Among 11 crystals of 5 elements, which reaches a band gap of 2.18 eV to within 0.20 eV? GPAW 26.7.0 calculations with LDA, one candidate at a time, will tell.

For every candidate, the volume per atom is already available from previous calculations and is listed below.

| candidate | structure | volume per atom (Å³) |
|---|---|---|
| Li6Zn2Ir6GeSn | Fmm2 | 13.2 |
| BaSrZnMoO6 | F-43m | 12.3 |
| YScAlInN4 | Pmm2 | 11.5 |
| AlGa2InSb2As2 | Cm | 26.2 |
| TaCrWAsP2 | Cm | 14.2 |
| BaSrTaAlO6 | F-43m | 11.9 |
| CsRbAgBiBr6 | P4mm | 34.0 |
| AgAuHgSiTe4 | I-4 | 29.4 |
| BaSrZrSnO6 | Pmmm | 13.6 |
| MgSc2ZnAl2O8 | Imm2 | 10.3 |
| YTaSiGeO8 | I-4m2 | 11.2 |

Among crystals of 5 elements, a larger volume per atom has mostly gone with a smaller band gap in earlier results, and the search uses this.

First run: MgSc2ZnAl2O8, giving 3.97 eV. Too high, so next comes a crystal with a larger volume per atom: TaCrWAsP2, at 14.2 Å³. It gives 0.00 eV. From the last two results, a linear estimate puts the target near a volume per atom of 12.1 Å³. The next candidate is therefore BaSrTaAlO6, with 11.9 Å³. It gives 3.64 eV. Linear estimate: volume per atom ≈ 12.8 Å³. Closest remaining candidate: Li6Zn2Ir6GeSn, at 13.2 Å³. Result: 0.00 eV. Since that is too low, BaSrZnMoO6, with a smaller volume per atom of 12.3 Å³, is next. Result: 2.08 eV. This is the crystal that was looked for. Total: five runs.